To find which of 12 crystals that contain phosphorus reaches a transverse speed of sound of 2.7 km/s within 0.1 km/s, the candidates are calculated in turn with PBEsol in the unnamed code. Earlier calculations provide the volume per atom for every candidate, as shown in the following table.

```
candidate,volume per atom (Å³)
Al4As3P (P-43m),22.21
Th4As3P (Im-3m),22.94
Ba2SbPO6 (Fm-3m),13.01
AlGaP2O8 (C2),14.68
TaNb3P4 (R-3m),15.81
RuP2 (Pnnm),14.28
Al6PN5 (P31m),11.72
AlGaInAsP2 (Cm),22.68
Al2In2BiP3 (Amm2),25.38
GaInAsP (R3m),24.02
Ga3AsPN (P3m1),17.88
LaScP (I4/mmm),22.57
```

For crystals that contain phosphorus, earlier results indicate that the transverse speed of sound is mostly lower where the volume per atom is larger. The search uses this to decide which candidate to try.

Starting with Al2In2BiP3, the calculated transverse speed of sound is 2.5 km/s. Since the value is too low, a candidate with a smaller volume per atom is chosen next. This is GaInAsP, whose volume per atom is 24.02 Å³, and its result is 2.6 km/s. This value matches 2.7 km/s within the tolerance, so this crystal is the one that was looked for.